### A target density of states near the Fermi level among crystals of space group P4/mmm that contain iron

A density of states near the Fermi level of 1.1 states/eV per atom, to within 0.1 states/eV per atom, is wanted from among 8 crystals of space group P4/mmm that contain iron. The density of states near the Fermi level is worked out in GPAW with PBE, one crystal at a time. Relaxation of the structures was done first, with LDA.

The mean atomic mass of each candidate is already known and is listed below.

| candidate | mean atomic mass (u) |
|---|---|
| ScTa2Fe | 115.7 |
| HfTi2Fe | 82.5 |
| Fe5Co3Pt2 | 84.6 |
| MnFeCo6 | 58.0 |
| Fe5Co3Ni2 | 57.3 |
| Ta2MnFe | 118.2 |
| HfTa2Fe | 149.1 |
| ZrTa2Fe | 127.2 |

Earlier results for crystals of space group P4/mmm that contain iron show that those with a higher mean atomic mass mostly have a lower density of states near the Fermi level. This guides the choice here, though the rule is drawn from crystals of space group P4/mmm that contain iron only.

ZrTa2Fe is calculated first and gives 0.9 states/eV per atom. Since the value is too low, ScTa2Fe is chosen for its lower mean atomic mass of 115.7 u. Its result is 0.9 states/eV per atom. The result falls short. Choosing a lower mean atomic mass leads to HfTi2Fe (82.5 u), which gives 1.0 states/eV per atom. This is the crystal in question, and the search ends.